Finding the strain along [0001] under uniaxial stress that gives Zr2Mo2SiC3 (P6_3mc) the wanted volume per atom

This entry searches for the strain along [0001] under uniaxial stress at which the volume per atom of Zr2Mo2SiC3 (P6_3mc) is 12.823 Å³, allowing 0.007 Å³. r2SCAN calculations in the unnamed plane-wave code supply the values. Runs are possible only at the following settings: -3, -2, -1 and 0 %.

The first run, at 0 %, gives 12.876 Å³. The value so far is too high. Since stretching a crystal usually gives it more volume, the next run moves to −2 %, which gives 12.776 Å³. Linearly, the last two runs point to about −1.1 %. The run at −1 %, as close as the settings allow, gives 12.824 Å³. The target of 12.823 Å³ is now met within the tolerance, so the search ends after three runs.